## A search over strain along [0001] under uniaxial stress for a given volume per atom in GeTe (R3m)

For GeTe (R3m), we look for the strain along [0001] under uniaxial stress that brings the volume per atom to 28.253 Å³, allowing a tolerance of 0.030 Å³. Each run is a calculation with r2SCAN in the unnamed plane-wave code. The calculations are limited to a fixed set of settings, namely 0, +1.2, +2.4 and +3.6 %, and no values in between are available.

We begin at 0 % and obtain 28.010 Å³. The value so far is too low. Since stretching a crystal usually gives it more volume, the next setting should lie on the side this indicates, and so we take +2.4 %, which gives 28.481 Å³. If we draw a straight line through the last two points, it meets the target near +1.2 %. We take +1.2 %, the closest setting we have, and obtain 28.252 Å³. With this the target of 28.253 Å³ is reached within the tolerance, and the search ends after three runs.